There are 14 crystals that contain manganese to choose from. The aim is a net spin moment per atom of 0.9 μB, within 0.1 μB. Candidates are calculated one after the other with AM05 in VASP. All structures had already been relaxed with PBEsol. This is a different method from the one used for the values.

The table below gives the density of states near the Fermi level for each candidate. These values come from earlier calculations.

| candidate | DOS within 0.2 eV of the Fermi level (states/eV per atom) |
|---|---|
| MnFeNiPt (Cmmm) | 1.3 |
| MnFe2Co2 (Fmm2) | 1.4 |
| Mn3Ge (Cu3Au type) | 1.1 |
| Mn2PdPt (F-43m) | 1.1 |
| Mn2P (P-62m) | 0.9 |
| Mn2FePt (F-43m) | 1.2 |
| Mn2Te3 (R-3c) | 0.8 |
| TaMn3Zn4 (Cmmm) | 0.7 |
| BaMn2As2 (I4/mmm) | 0.7 |
| Mn3FeNiPd3 (Imm2) | 0.8 |
| Mg2MnZnO4 (P4mm) | 0.1 |
| Ti2VMn4W (R-3m) | 0.6 |
| Hf2VMn4W (R-3m) | 0.7 |
| Mn2AsCl (P3m1) | 0.9 |

We use a rule from earlier results for crystals that contain manganese. In these crystals, the net spin moment per atom mostly rises with the density of states near the Fermi level. So a higher density of states near the Fermi level points to a larger net spin moment per atom. The first candidate is Mn3FeNiPd3. Its net spin moment per atom comes out at 2.0 μB. Since the result is too high, the next candidate has a lower density of states near the Fermi level. It is Ti2VMn4W, whose density of states near the Fermi level is 0.6 states/eV per atom. The calculation gives 0.0 μB. This is below the target. A higher density of states near the Fermi level should help. TaMn3Zn4 has a density of states near the Fermi level of 0.7 states/eV per atom, and its result is 1.0 μB. This crystal meets the target within the tolerance. No further candidates are needed.